Aim: find the shear strain between [001] and [110] at which the mean nearest-neighbour distance of SiC (zinc blende) reaches 1.870 Å, within 0.001 Å. Calculations with PET-OMAD-S in UPET 0.3.1 answer this. Only the settings 0, +1.8, +3.6 and +5.4 % can be computed.

At 0 %, the first run gives 1.887 Å. Run 1 was at an end of the available range. The value was too high. The search continues on the one remaining side. Setting +1.8 % gives 1.878 Å. A linear estimate from the last two runs gives about +3.4 %. The run is made at +3.6 %, the nearest setting. Result: 1.870 Å. The result is close enough to the target. No further run is needed.